Calculations with PBE, run in CP2K 2026.2, were set up to find the biaxial strain in the (0001) plane at which the in-plane stress of Ge5Sn3 (P3m1) reached -1.251 GPa, give or take 0.100 GPa. Only a fixed set of settings was available for the simulations: -1, -0.5, +0.5 and +1 %.

The initial run was made at +0.5 % and gave 0.550 GPa. The value so far was too high. Since more stretching needs more tensile stress, the next run used -1 %, which gave -1.196 GPa. That was close enough to -1.251 GPa, and the search ended after two runs.